Calculations with PET-OMAD-S in UPET are used to identify which of 16 crystals that contain aluminium reaches a longitudinal speed of sound of 4.39 km/s, within 0.10 km/s. The candidates are treated one at a time.

The mean atomic mass is already known for each candidate and is listed in the following table.

| candidate | mean atomic mass (u) |
|---|---|
| Al2Cu5Ag (R-3m) | 59.95 |
| Al4RuOs (Cmmm) | 66.54 |
| Nb3Al8 (C2/m) | 44.96 |
| Al4Pt (I4/mmm) | 60.60 |
| Al2In2SbAs2P (Amm2) | 73.27 |
| Al2CuAgS4 (I-42m) | 44.20 |
| CaAl2 (cubic Laves) | 31.35 |
| Al2GaPN2 (P3m1) | 30.45 |
| AlGaIn2As4 (P3m1) | 78.25 |
| Ba2SrAl3Si3H3 (R3) | 44.21 |
| AlGaIn4P6 (P3m1) | 61.82 |
| TaNbAl6 (P4/nmm) | 54.47 |
| Al2Ga2PN3 (Pm) | 33.30 |
| ScAl2B5As8 (Cm) | 47.02 |
| Ti2AlW (P4_2/mmc) | 76.64 |
| AlGa2Sb2As (P3m1) | 80.81 |

Among crystals that contain aluminium, previous calculations indicate that a higher mean atomic mass usually goes with a lower longitudinal speed of sound. This trend informs which candidate to examine next.

The first calculation, for Al4RuOs, yields 6.34 km/s.

Too high, then. Moving to a higher mean atomic mass leads to AlGa2Sb2As (80.81 u), for which the calculation returns 4.27 km/s.

A linear estimate from the last two results gives a mean atomic mass of about 79.98 u. AlGaIn2As4 is nearest among those left. Its mean atomic mass is 78.25 u, and it gives 4.38 km/s.

This crystal fulfils the requirement, and no further candidates need to be examined.